Searching among crystals of space group R-3 for a given volume per atom

Calculations with SevenNet-0, carried out in SevenNet 0.13.0 for one candidate after another, are used to find which of 12 crystals of space group R-3 has a volume per atom of 9.86 Å³ within 0.30 Å³. Each candidate's mean atomic mass is known beforehand and appears in the table below.

```
candidate   mean atomic mass (u)
Si                            28
VAlO3                         25
ScAl3O6                       22
CaMg3Te8                      94
CdSnO3                        56
Ba2ZnB6O12                    28
TaSn2BiO6                     72
ZrCuO3                        41
NbGa10Mo                      74
TiGeO3                        34
LiAuF6                        40
CdTiO3                        42
```

Previous results for crystals of space group R-3 indicate that a higher mean atomic mass mostly comes with a larger volume per atom. Candidates are chosen with this in mind.

Calculated first, TiGeO3 has a volume per atom of 14.98 Å³. Being too high, the value points to a lower mean atomic mass. Accordingly, ScAl3O6 (22 u) is calculated next, giving 9.50 Å³. The linear estimate from the last two results is a mean atomic mass of about 23 u. Closest to this among those left is VAlO3 at 25 u, giving 9.71 Å³. With this result inside the tolerance, the search among the crystals stops here.